# Fe3Co2Pt (P2/m): volume per atom against biaxial strain in the (001) plane

For Fe3Co2Pt (P2/m), the volume per atom depends on the biaxial strain in the (001) plane. Using PBE in VASP, we search for the biaxial strain in the (001) plane that gives 12.57 Å³, within 0.02 Å³. Consider only -0.75, 0, +0.75 and +1.5 %, since runs at any other setting are not possible here.

We begin at 0 % and obtain 12.36 Å³. The value so far is too low. Since stretching a crystal usually gives it more volume, the next setting is +0.75 %. It gives 12.47 Å³. A straight line through the last two runs reaches the target at about +1.43 %. The nearest available setting is +1.5 %, which gives 12.58 Å³. This lies within the tolerance, and the search ends.